At which strain along [0001] under uniaxial stress does the density of states near the Fermi level of Pt (hcp) reach 1.663 states/eV per atom, within 0.009 states/eV per atom? Calculations with PBEsol in Quantum ESPRESSO 7.5 can answer this. Runs were possible at a fixed set of settings only. These were -1.5, -0.75, 0, +0.75 and +1.5 %.

The first run is at 0 %. It gives 1.704 states/eV per atom. That is too high. One run does not show which way to go, so we try -1.5 %. It gives 1.811 states/eV per atom.

A straight line through the last two runs hits the target at about +0.57 %. The nearest available setting is +0.75 %. It gives 1.661 states/eV per atom. That is within the tolerance, and the search ends.